For PbO2 (rutile), we are looking for the uniaxial strain along z that gives a shortest interatomic distance of 2.154 Å within 0.001 Å. Each run is a PBEsol calculation in the unnamed plane-wave code. Only -3, -2.4, -1.8, -1.2, -0.6 and 0 % are open to us as settings for the runs.

The first run, at −1.8 %, gives 2.161 Å.

Our current value is too high, and stretching a crystal usually moves its atoms apart. That tells us which side to search, so the next setting was −3 %, giving 2.148 Å.

Drawing a straight line through the last two results puts the target near −2.45 %. We ran the closest available setting, −2.4 %, and got 2.154 Å.

That result falls inside the tolerance, which completes the search.